At what biaxial strain in the (0001) plane does the in-plane stress of ZrHfTiN3 (P3m1) reach 8.343 GPa, within 0.800 GPa? Calculations with LDA in VASP 6.6.1 were used to find out. Bear in mind that we can only look at -1.6, -0.8, +0.8 and +1.6 %, since those are the settings for which runs can be done here.

The search begins at +0.8 %, which gives 4.114 GPa.

The value so far is too low. Since more stretching needs more tensile stress, the next setting to try is +1.6 %, which gives 7.980 GPa. This is within the tolerance of the target, so the search stops here after two runs.